**Selecting from films that contain phosphorus by minimum direct gap**

Which of 10 films that contain phosphorus has a minimum direct gap of 0.32 eV, within 0.05 eV? We calculate the minimum direct gap one candidate at a time with PBEsol in VASP. From earlier calculations, the candidates have the following values of mean nearest-neighbour distance.

```
candidate           crystal structure                     film  mean nearest-neighbour distance (Å)
Al5Sb2P3(100)                   I-4m2                    4.1 Å                               2.3697
GaInSbP(11-20)                    R3m                    8.5 Å                               2.4606
Ga3InAs2P2(010)                    Cm                    6.0 Å                               2.3878
Ga3Sb2P(010)                     Imm2                   18.7 Å                               2.4542
Al2GaAs2P(010)                   Imm2                   11.9 Å                               2.3907
Ga3SbAsP(010)                      Cm                    4.1 Å                               2.3722
Al2GaP3(100)                    I-4m2                    5.8 Å                               2.3402
Pb2P2S7(001)                       C2                    7.3 Å                               2.1735
Y3P3Se2O10(100)                     –  10 Å, Se at the surface                               1.7433
Al2GaIn3As3P3(010)                 Cm                    6.1 Å                               2.4152
```

In earlier results for films that contain phosphorus, candidates with a larger mean nearest-neighbour distance were mostly those with a smaller minimum direct gap. This informs which one we try next. Y3P3Se2O10(100) comes first, and its minimum direct gap is 1.86 eV. The result is above the target. Next is Al2GaP3(100), with a larger mean nearest-neighbour distance of 2.3402 Å, giving 0.57 eV. By a linear estimate the target lies at a mean nearest-neighbour distance of about 2.4559 Å. Ga3Sb2P(010) (2.4542 Å) is the nearest candidate left and gives 0.30 eV. That matches the target of 0.32 eV, so this is the crystal sought.